Task: among 12 crystals of three elements, find one whose bulk modulus is 258 GPa, within 8 GPa. Candidates are computed one after another. We use GFN1-xTB in tblite 0.8.0.

Each candidate's volume per atom was calculated before. The values are listed here.

```
candidate  structure  volume per atom (Å³)
Ti2VC3          Immm                 9.212
Al5In3P8          Cm                23.181
Ti4MoN3     P6_3/mmc                11.539
Ag2ICl          R-3m                25.213
ZrSi5C6         P31m                11.994
Al7GaP8           Pm                21.574
Co3IrSi4          R3                12.355
GeSnC14        P-4m2                 7.307
Al7As6P           R3                21.599
Si5SnC6         P31m                11.574
Al6As5P         P3m1                21.588
In2AsP           R3m                27.239
```

For crystals of three elements, volumes per atom and bulk moduli mostly move in opposite directions in earlier results. So a larger volume per atom points to a lower bulk modulus. The choice follows this rule.

The first candidate is Si5SnC6. Its bulk modulus comes out as 193 GPa.

The result lies below the target. So we move to a smaller volume per atom. GeSnC14, with 7.307 Å³, gives 370 GPa.

The last two results define a straight line. It reaches the target at a volume per atom of roughly 10.007 Å³. The nearest candidate left is Ti2VC3, at 9.212 Å³, which gives 260 GPa.

This crystal is the one we were looking for. The search ends.